From 9 crystals of space group R-3, a crystal is to be identified whose longitudinal speed of sound is 4.5 km/s, within 0.1 km/s. The longitudinal speed of sound is obtained one candidate at a time from SevenNet-l3i5 calculations in SevenNet 0.13.0.

The mean nearest-neighbour distance of each candidate is known from earlier calculations and is listed below.

```
candidate   mean nearest-neighbour distance (Å)
Li2NbVO6                                   1.93
In2CdSiO6                                  1.94
Lu3AlO6                                    2.02
AlGaS3                                     2.40
WSe3O12                                    1.84
La2SnPbO6                                  2.20
NiPt3As8                                   2.44
Lu6AlGaO12                                 2.05
LiNbS3                                     2.42
```

Among crystals of space group R-3, the longitudinal speed of sound has in earlier results mostly fallen as the mean nearest-neighbour distance rises, and the search is guided accordingly.

The search begins with WSe3O12. Its longitudinal speed of sound is calculated to be 6.4 km/s. The result lies above the target. The next choice is therefore La2SnPbO6, whose mean nearest-neighbour distance of 2.20 Å is larger. Its result is 4.5 km/s. The result matches the target of 4.5 km/s within the tolerance, so this crystal is the one looked for, found after two runs.